## Search among crystals that contain indium for a target formation energy

This section searches 11 crystals that contain indium for a formation energy of -0.527 eV/atom ± 0.040 eV/atom. Calculations use PBEsol in VASP, one candidate at a time. Earlier calculations give the following mean nearest-neighbour distance for each candidate.

```
candidate   structure  mean nearest-neighbour distance (Å)
AlGaIn2Te4       I222                               2.8632
In4CoCu3         P3m1                               2.6547
MnInCl3           R3m                               2.5879
InAlSb2          C222                               2.8622
Sc2Ga3InN6         Pm                               2.1359
InAg2Sn        P4/mmm                               3.0487
NaInS2         Pna2_1                               2.5256
Al5InP3N3        P3m1                               2.0767
AlIn5Cu3         P3m1                               2.6353
AlIn5Sb6        P-4m2                               2.7899
In3As2P          C222                               2.5861
```

The choice of the next candidate follows a trend seen in earlier results for crystals that contain indium: a larger mean nearest-neighbour distance mostly comes with a higher formation energy.

First calculated: In4CoCu3, with a formation energy of 0.298 eV/atom.

The result exceeds the target. The next choice, Al5InP3N3, has a smaller mean nearest-neighbour distance of 2.0767 Å and gives -0.533 eV/atom.

With -0.533 eV/atom, Al5InP3N3 meets the target of -0.527 eV/atom after two runs.